Using VASP 6.6.1 with r2SCAN+rVV10, the band gap is calculated for one candidate at a time, to find which of 14 crystals of space group P4mm has a value of 1.73 eV, within 0.09 eV.

For each candidate, the formation energy has been calculated before, and the values are given in the table below.

| candidate | formation energy (eV/atom) |
|---|---|
| MgCdGe2O4 | −1.4192 |
| MgCdPb2O4 | −1.5342 |
| BaTiO3 | −3.5342 |
| MgZrO3 | −3.1037 |
| MgCdSn2O4 | −1.6093 |
| BaSnBr2O2 | −1.8399 |
| MgSnO2 | −1.9734 |
| CdSnS2 | −0.3877 |
| GaInO2 | −1.2242 |
| MgSn5S6 | −0.5649 |
| GaAuO2 | −0.3715 |
| Pb4TeSe3 | −0.6243 |
| V2TeI2O | −1.0372 |
| Nb2Cr2CN | −0.5203 |

Earlier results for crystals of space group P4mm show that those with a higher formation energy mostly have a lower value of the band gap. This was used to guide the choice of candidates. MgZrO3 is calculated first, with a result of 2.70 eV. Since the result is above the target, a crystal with a higher formation energy is chosen next. This is MgSnO2, whose formation energy is −1.9734 eV/atom, and it gives 1.75 eV. This matches the target of 1.73 eV within the tolerance, so the search among the crystals ends here.